# How to find the biaxial strain in the (001) plane that gives PdH12C12N2Cl4 (P-1) a wanted band gap

Here we search for the biaxial strain in the (001) plane that gives PdH12C12N2Cl4 (P-1) a band gap of 1.463 eV, with a tolerance of 0.005 eV, by running TASK calculations in VASP 6.6.1. The geometry of each crystal comes from an earlier relaxation with HSE06+D3, a separate method. Runs are available at -1, -0.5, 0, +0.5 and +1 % and at no other settings.

Starting at +1 %, the calculation returns 1.382 eV.

The value from the first run, made at the end of the range, is too low. The remaining settings all lie on one side, so +0.5 % comes next. It yields 1.398 eV.

A linear estimate from the last two runs points to about −1.53 %. The nearest setting available is −1 %, and there the result is 1.485 eV.

From a linear estimate through the last two runs we get about −0.62 %, so we run at the nearest available setting, −0.5 %. It gives 1.463 eV.

That is within the tolerance, and no further runs are needed.